Search among crystals that contain gallium by density

Among 12 crystals that contain gallium, a crystal with a density of 5.03 g/cm³ within 0.08 g/cm³ is sought. The density is calculated for one candidate at a time, with PET-OMAD-S in UPET 0.3.1.

Values of mean atomic mass, already known, are tabulated for the candidates below.

| candidate | mean atomic mass (u) |
|---|---|
| YAlGaInN4 (Cm) | 44.56 |
| Ga2In3Sb4N (R3m) | 98.50 |
| Al2GaInN4 (Pm) | 36.82 |
| Ga8Bi2SbP5 (R3m) | 78.27 |
| Al2GaAsP2 (P3m1) | 43.43 |
| Al2Ga2SbN3 (Pm) | 44.65 |
| LiGaAs (P6_3/mmc) | 50.53 |
| AlGa2InP4 (Amm2) | 50.64 |
| GaBSbP (R3m) | 58.32 |
| GaInSbAs (Pm) | 95.31 |
| AlGa2As3 (I-4m2) | 65.20 |
| GaMoSi (P3_212) | 64.59 |

Earlier results for crystals that contain gallium show that those with a higher mean atomic mass mostly have a higher density. For crystals that contain gallium, this is used to guide the choice.

1. Calculation of the first candidate, Al2Ga2SbN3, yields 4.83 g/cm³.
2. With the result too low, LiGaAs is calculated next, as its mean atomic mass of 50.53 u is higher. The value obtained is 4.98 g/cm³.

The target of 5.03 g/cm³ is met, so this is the crystal that was looked for.